Calculations with PBEsol in the unnamed plane-wave code serve to find the share of Al replaced by Ge that brings the lattice parameter a of AlNi (CsCl type) to 2.861 Å, to within 0.002 Å. Calculations are available only at 0, 25, 75 and 100 %, so the answer must be chosen from these settings.

A first calculation at 75 % yields 2.902 Å. This is too high, and one run does not show which way to go, so a second run follows at 25 %. It gives 2.867 Å. Still short of the target, the search continues in the same direction at 0 %, which yields 2.862 Å. The search thus ends at 0 %, with 2.862 Å after three runs.